This search asks at which biaxial strain in the (110) plane the mean nearest-neighbour distance of Si2Sn (I4/mmm) reaches 2.6693 Å, within 0.0020 Å. MACE-MPA-0 calculations in MACE 0.3.16 answer it. The data set contains runs at -2.25, -1.5, -0.75 and 0 % only.

Starting at 0 %, the calculation gives 2.6845 Å. Because the value is too high and stretching a crystal usually moves its atoms apart, the search chooses -0.75 % next. That run returns 2.6695 Å. This value falls within the tolerance of the target, so the search ends here after two runs.